## Which of the point defects in crystals that contain selenium has the change in volume per atom we want?

Here we have 16 point defects in crystals that contain selenium, and we look for one with a change in volume per atom of -0.65 %, within 0.10 %. The change in volume per atom is calculated for one candidate at a time with r2SCAN+D3(BJ) in GPAW 26.7.0. Here is the distance to the site's neighbours for each candidate, as found in earlier calculations:

| candidate | crystal structure | defect | mean distance to neighbours (Å) |
|---|---|---|---|
| Ga4TeSe2S | P3m1 | Sb-doped, cell of 32 atoms | 2.595 |
| GaInTeSe | R3m | 14.3% Pb | 2.969 |
| Mo4Se7S | R3m | I-doped, cell of 24 atoms | 2.815 |
| PtSeS | P3m1 | 16.7% Sb | 2.613 |
| GaIn3Se2S2 | P3m1 | 16.7% Ge | 2.408 |
| GaIn3Se3S | P3m1 | 16.7% Sn, −2% biaxial strain in the (0001) plane | 2.805 |
| Mo2Se3S | P3m1 | I-doped, cell of 24 atoms | 2.787 |
| GaIn3Se4 | P3m1 | 25% Sb, −2% biaxial strain in the (0001) plane | 2.888 |
| TaWSe2S2 | P-6m2 | Bi-doped, cell of 24 atoms | 2.916 |
| NbMoSe4 | P-6m2 | 6.25% Bi | 2.868 |
| TaMoSeS3 | P3m1 | 16.7% As | 2.520 |
| Al2TeSe | P6_3mc | As-doped, cell of 32 atoms | 2.438 |
| NbWSe3S | P3m1 | 16.7% Bi | 2.992 |
| TiSnSe4 | P3m1 | Sb-doped, cell of 24 atoms | 2.825 |
| NbMoTeSe3 | P3m1 | As-doped, cell of 24 atoms | 2.540 |
| In6Te3Se2S | P3m1 | 16.7% Cd | 2.758 |

Earlier results for point defects in crystals that contain selenium show that those with a larger distance to the site's neighbours mostly have a larger change in volume per atom. We use this to guide our choice.

First we calculate NbWSe3S with 16.7% Bi and get a change in volume per atom of 1.95 %. Since the result is too high, the next candidate should have a smaller distance to the site's neighbours. We take PtSeS with 16.7% Sb (2.613 Å) and get -0.61 %. PtSeS with 16.7% Sb meets the target with -0.61 %, after two runs.